We go through 12 crystals that contain silicon one at a time, computing the density with LDA in ABINIT, until one lands within 0.200 g/cm³ of 6.038 g/cm³. Known beforehand for all candidates, the mean atomic mass is:

\begin{tabular}{lrr}
\hline
candidate & structure & mean atomic mass (u) \\
\hline
Si2SnPbO8 & Cmmm & 42.51 \\
Ni2Si & I4/mmm & 48.49 \\
RuSi & CsCl type & 64.58 \\
HfSiO4 & F-43m & 45.10 \\
LiInSi & half-Heusler & 49.95 \\
LiCu2Si & Heusler & 40.53 \\
OsSi & CsCl type & 109.16 \\
CrSi2 & P6\_222 & 36.06 \\
MoSi2 & I4/mmm & 50.71 \\
Si7C & P-4m2 & 26.08 \\
VRuSi & half-Heusler & 60.03 \\
SiSn & R-3m & 73.40 \\
\hline
\end{tabular}

Within crystals that contain silicon, earlier results show that a higher mean atomic mass mostly means a higher density. The search relies on this rule for these crystals only.

We begin the search at Si2SnPbO8, which yields 7.007 g/cm³. The result lies above the target. Next is CrSi2, whose mean atomic mass is lower (36.06 u), and it yields 5.288 g/cm³. Linear estimate: a mean atomic mass of about 38.87 u. Nearest remaining candidate: LiCu2Si (40.53 u). Result: 6.111 g/cm³. This is the crystal we want, and the search ends.